At which strain along [11-20] under uniaxial stress does the density of Se (P3_121) reach 5.37 g/cm³, within 0.01 g/cm³? I answered this with PBE+D3(BJ) calculations in VASP. I have -2, -1, 0, +1 and +2 % to choose from when setting up runs, and nothing in between.

I began with -2 % and got 5.43 g/cm³. The result so far is too high. Since stretching a crystal usually lowers its density, I moved to -1 %, which gives 5.40 g/cm³.

By a straight line through the two latest results the target lies at about 0.0 %. At 0 %, the closest available, I get 5.37 g/cm³. That is close enough to 5.37 g/cm³, so I ended the search here.